# Finding the strain along [100] under uniaxial stress that gives Ag4SiGeS6 (P1) the uniaxial stress we want

Our goal here is a uniaxial stress of 1.04 GPa for Ag4SiGeS6 (P1), within 0.10 GPa. We vary the strain along [100] under uniaxial stress and calculate each setting with r2SCAN in VASP 6.6.1. The settings we can actually compute are -2, -1, +1 and +2 %, and that is the full list.

Our first try is at −2 %, and it comes out at −0.98 GPa. Right now we are too low. Here the physics helps: more stretching needs more tensile stress. That points us to +1 %, which gives 0.49 GPa. A straight line through the last two runs hits the target at about +2.1 %. The nearest setting we can use is +2 %, and it gives 0.98 GPa. That is within the tolerance, so we stop here after three runs.